Which biaxial strain in the (10-10) plane gives GePbBiAs (R3m) a Fermi velocity of 9.622 ×10⁵ m/s, within 0.010 ×10⁵ m/s? Runs with rev-vdW-DF2 in VASP are used to find it. Runs are available only at -1.5, -0.75, 0 and +0.75 %.

Starting at 0 %, the calculation gives 9.507 ×10⁵ m/s.

This lies below the target. A single run cannot show the trend, so the next run is at -1.5 %. The result is 9.619 ×10⁵ m/s. The target of 9.622 ×10⁵ m/s is reached within the tolerance. The search ends here after two runs.